Using VASP at the PBEsol level, I search for the biaxial strain in the (0001) plane that brings the volume per atom of AlGaO3 (R3c) to 9.22 Å³, with a tolerance of 0.02 Å³. Calculations were feasible at -1.5, -0.75, 0, +0.75 and +1.5 % and at no other setting.

I begin at 0 %, where I find 9.11 Å³. At this point my result was too low. It is known that stretching a crystal usually gives it more volume, so the next setting I chose was +0.75 %, and it yielded 9.21 Å³. This matches the target of 9.22 Å³ within the tolerance, so I stopped the search after two runs.